Among 12 crystals that contain manganese, one is sought whose maximum lasting d-shell moment equals 4.84 μB to within 0.07 μB. Candidates are calculated in turn with PBEsol+DMFT, using w2dynamics. These calculations start from structures that had been relaxed with r2SCAN. The DMFT results are for the paramagnetic state at 600 K.

Listed below is the maximum instantaneous d-shell moment of each candidate, as found in earlier calculations.

```
candidate           max. instantaneous moment of a d shell (μB)
MnO (wurtzite)                                             4.85
MnAlFe2 (Heusler)                                          3.14
MnCu2GeTe4 (I-42m)                                         4.36
KMnAgCl6 (P312)                                            3.43
MnAg2Sn (Heusler)                                          3.87
MnAlCo2 (Pm-3m)                                            3.62
Mn2N (P-31m)                                               3.10
La2MnGaO6 (R-3)                                            3.92
MnAlCo2 (P4/mmm)                                           3.49
MnNi3 (Cu3Au type)                                         3.63
MnCu3Se2S2 (Cmm2)                                          2.75
MnIn2 (P4/mmm)                                             3.36
```

Within crystals that contain manganese, earlier calculations show that a larger maximum lasting d-shell moment mostly accompanies a larger maximum instantaneous d-shell moment. Candidates are chosen with this in mind.

For MnIn2, the first candidate, the calculation yields 3.11 μB. Since the value is too low, MnCu2GeTe4 is calculated next, its maximum instantaneous d-shell moment (4.36 μB) being larger. The result is 4.30 μB. A straight line through the last two results places the target at a maximum instantaneous d-shell moment of about 4.81 μB. Of the remaining candidates, MnO comes nearest (4.85 μB), and it gives 4.83 μB. This crystal therefore meets the requirement, and the search ends.